## Search for the strain along [001] under uniaxial stress that gives Si3Ge3N8 (Pm) a target volume per atom

At which strain along [001] under uniaxial stress does Si3Ge3N8 (Pm) have a volume per atom of 11.640 Å³? A deviation of up to 0.005 Å³ is accepted. The search uses MACE-MPA-0 calculations run in MACE 0.3.16. Only the settings -1, -0.5, 0, +0.5 and +1 % are available for runs.

A first run at +0.5 % gives 11.615 Å³. The last result was too low. It follows from physics that stretching a crystal usually gives it more volume. The search accordingly proceeds to +1 %. The run gives 11.640 Å³. The tolerance is met. The search concludes with two runs in total.